## A survey of films with (11-20) faces for a chosen surface energy

We seek, among 16 films with (11-20) faces, a crystal whose surface energy equals 0.287 J/m² to within 0.060 J/m², calculating the surface energy of each candidate in turn with UPET using PET-OMat-S+D3(BJ).

As a starting point, the mean nearest-neighbour distance of every candidate is available from earlier calculations, and these values are given in the following table.

| candidate | crystal structure | film | mean nearest-neighbour distance (Å) |
|---|---|---|---|
| RbGdS2(11-20) | R-3m | 4.1 Å | 2.7958 |
| MgSiN2(11-20) | P3m1 | 7.7 Å | 1.7728 |
| AlGaO3(11-20) | R-3 | 4.9 Å | 1.8417 |
| Al3In2AsP4(11-20) | R3m | 6.0 Å | 2.3892 |
| AlAs(11-20) | wurtzite | 12.0 Å | 2.4383 |
| Al2PN(11-20) | R3m | 6.9 Å | 1.9715 |
| GaAlN2(11-20) | P3m1 | 7.9 Å | 1.8647 |
| Ca2TeSe(11-20) | R3m | 4.7 Å | 2.8043 |
| Zn5Te3S2(11-20) | R3m | 6.1 Å | 2.4196 |
| Ga2In3Sb2As3(11-20) | R3m | 6.5 Å | 2.6032 |
| In2SbP(11-20) | P3m1 | 8.9 Å | 2.6173 |
| GaInN2(11-20) | P3m1 | 8.4 Å | 1.9714 |
| CdHgTeS(11-20) | R3m | 8.7 Å | 2.5758 |
| Al2Ga3Sb5(11-20) | R3m | 8.7 Å | 2.6601 |
| LiScS2(11-20) | R-3m | 3.7 Å | 2.3874 |
| La2ZnP2Te(11-20) | P-6m2 | 6.9 Å | 2.5899 |

Since earlier results for films with (11-20) faces show that those with a larger mean nearest-neighbour distance mostly have a lower surface energy, the mean nearest-neighbour distance of each candidate offered a guide to where its surface energy would lie.

The first candidate is Zn5Te3S2(11-20), whose surface energy comes out as 0.441 J/m². Too high a result leads next to CdHgTeS(11-20), whose mean nearest-neighbour distance of 2.5758 Å is larger, and the calculation gives 0.280 J/m². As this result meets the target within the tolerance, this crystal is the one being looked for, and the search was complete after two runs.